The task is to find which of 11 crystals of four elements comes to a volume per atom of 17.1 Å³, allowing 0.2 Å³. The candidates are calculated with MACE-MPA-0 in MACE 0.3.16, one at a time. For every candidate, the mean atomic mass is already available, as shown below.

```
candidate	structure	mean atomic mass (u)
NaTiSi2O6	C2/c	22
CaTiSO2	P3m1	30
CuAg2Pd3Sn2	Pmm2	104
Zr2NbSiO8	Cmmm	36
Sc2MoN2O2	P-6m2	35
RbMgHBr2	Pmmm	54
CaMgMn3O8	Cm	27
Ca2HfRuO6	C2/m	46
TiSi2CO8	C2	20
VPb2BiO6	P4/mmm	77
La2AlFeO6	I4/m	46
```

Previous results for crystals of four elements indicate that the volume per atom is mostly larger where the mean atomic mass is higher. This relation guided the search.

The search starts with La2AlFeO6, which gives 11.8 Å³.

Since the result is below the target, a crystal with a higher mean atomic mass is chosen next. This is VPb2BiO6, whose mean atomic mass is 77 u, and it gives 14.8 Å³.

A linear estimate points to a mean atomic mass of about 101 u. Among the remaining crystals, CuAg2Pd3Sn2 is closest (104 u). For it, 17.0 Å³ is found.

Since this lies within the tolerance, this crystal is the one being searched for.